We want the share of S replaced by Se at which WS2 (single layer) has a lattice parameter b of 5.79 Å, to within 0.01 Å, and we find it with PBE calculations in GPAW. The possible settings are 0, 12.5, 62.5, 87.5 and 100 %. Runs at other values are not an option.

We start at 62.5 % and get 5.81 Å.

That is too high, and a single run does not show which way to go, so the next run is at 12.5 %. It gives 5.76 Å.

The target of 5.79 Å turns out to lie in a gap between two neighbouring settings, 12.5 % and 62.5 %. Neither result is within the tolerance, so no setting qualifies. The closer one is 62.5 %, with 5.81 Å, and a straight-line estimate between them places the target at about 43 %.